### Finding a crystal with a given Young's modulus among crystals of three elements

Here the task was to find, among 11 crystals of three elements, a crystal with a Young's modulus of 125 GPa (tolerance 10 GPa). We worked through them one by one with MACE-MPA-0 calculations in MACE. From earlier calculations we already had the mean nearest-neighbour distance of each candidate, listed below.

| candidate | structure | mean nearest-neighbour distance (Å) |
|---|---|---|
| Co2Ni2Cu | R-3m | 2.47 |
| Ta3AlC4 | C2/m | 2.19 |
| In8AuPd | C222 | 2.82 |
| GaInS3 | P6_3/mmc | 2.47 |
| Ni4Si3Ge | P2_1 | 2.30 |
| Ti4SiGe3 | Cm | 2.57 |
| Ni2CuSn | Heusler | 2.59 |
| WSiGe | Ibam | 2.62 |
| Al2CuAg | P3m1 | 2.65 |
| Ta4SiC3 | Pm-3m | 2.31 |
| TiNiGe | P-62m | 2.47 |

Among crystals of three elements, earlier results showed a larger mean nearest-neighbour distance mostly going with a lower Young's modulus, and that guided which candidate we picked.

We started with Co2Ni2Cu, which gave 241 GPa. The value was too high. Next came Ni2CuSn, a crystal with a larger mean nearest-neighbour distance (2.59 Å), and it gave 79 GPa. Joining the last two results with a straight line, we put the target at a mean nearest-neighbour distance of roughly 2.56 Å. We took Ti4SiGe3, the closest one left at 2.57 Å, and got 122 GPa. This was the crystal we wanted, so we stopped there.